We search among 11 crystals that contain phosphorus for one with an elastic constant C12 of 44.45 GPa within 2.00 GPa, computing one candidate after the other with LDA in VASP. Earlier calculations give the mean nearest-neighbour distance of each candidate, as the following table lists.

| candidate | mean nearest-neighbour distance (Å) |
|---|---|
| In4Sb2AsP (I-4) | 2.6157 |
| BP (R-3m) | 1.8502 |
| In5SbAs2P2 (I-4m2) | 2.5929 |
| CsBa2PCl2 (P-6m2) | 3.2145 |
| B2PN (R3m) | 1.6733 |
| Ca2PI (R-3m) | 2.9121 |
| Al3As2P (P3m1) | 2.4017 |
| Al3AsP2 (P3m1) | 2.3697 |
| InP (R-3m) | 2.3714 |
| AlP (NiAs type) | 2.5027 |
| InP (zinc blende) | 2.5259 |

Earlier results for crystals that contain phosphorus show that those with a larger mean nearest-neighbour distance mostly have a lower elastic constant C12. We use this to guide the choice.

A first calculation for AlP yields 74.04 GPa. We need a larger mean nearest-neighbour distance and take Ca2PI, with 2.9121 Å. It returns 23.73 GPa. Fitting a straight line to the last two results places the target at a mean nearest-neighbour distance of about 2.7435 Å. In4Sb2AsP, at 2.6157 Å, is the closest of those left, and its result is 43.16 GPa. The search ends with In4Sb2AsP, which gives 43.16 GPa and meets the target of 44.45 GPa.